Target effective electron mass: a search across crystals that contain scandium

I looked for a crystal among 9 crystals that contain scandium with an effective electron mass of 1.15 mₑ, within 0.02 mₑ, calculating the effective electron mass for one candidate at a time with PBE in Elk. Prior to these calculations, the crystal structures were relaxed with PBEsol.

The band gap of each candidate is known from earlier calculations and is listed below.

\begin{tabular}{lr}
\hline
candidate & band gap (eV) \\
\hline
NaScO2 (R-3m) & 4.10 \\
ScInN2 (P-3m1) & 0.73 \\
MgSc2S4 (spinel) & 1.55 \\
Sc3C2Cl (P-3m1) & 0.43 \\
ScInN2 (R-3m) & 1.90 \\
ScInN2 (P3m1) & 1.51 \\
MgSc2Se4 (spinel) & 1.07 \\
ScN (zinc blende) & 2.43 \\
ScGaN2 (P-4m2) & 1.96 \\
\hline
\end{tabular}

Earlier results for crystals that contain scandium show that those with a larger band gap mostly have a larger effective electron mass. I used this to guide the choice of the next candidate.

The effective electron mass of ScInN2 (P-3m1), the first candidate, is 0.40 mₑ. Since the result falls short of the target, the next candidate has a larger band gap. I took NaScO2 (4.10 eV) and obtained 1.14 mₑ. That is within the tolerance of the target, and I stopped the search at this crystal.